**Which of the crystals of space group P3m1 reaches a target mean nearest-neighbour distance**

This brief searches 13 crystals of space group P3m1 for one whose mean nearest-neighbour distance is 1.7790 Å, to within 0.0300 Å. Each candidate is calculated in turn with vdW-DF-C09, using SIESTA.

The known values of the mean atomic mass for all candidates are as follows.

| candidate | mean atomic mass (u) |
|---|---|
| Ga2SbP | 73 |
| NiPtRuSi6 | 58 |
| Zn2TeS | 73 |
| MgZnSeS | 50 |
| InAlN2 | 42 |
| NbWC | 96 |
| GaIn2Se4 | 88 |
| NiIrRuSi6 | 58 |
| CdSnSb2 | 119 |
| Hg2SeS | 128 |
| GaGe2SbS5 | 55 |
| MgSiN2 | 20 |
| In2SbP | 96 |

Earlier results indicate that, for crystals of space group P3m1, the mean nearest-neighbour distance is mostly larger where the mean atomic mass is higher. The choice of candidates follows this pattern.

The first candidate is Ga2SbP, and its mean nearest-neighbour distance comes out as 2.4594 Å. This is too high, so a crystal with a lower mean atomic mass is tried next: MgSiN2, whose mean atomic mass is 20 u. It gives 1.7977 Å. The search is complete. The 1.7977 Å found for MgSiN2 lies within the tolerance.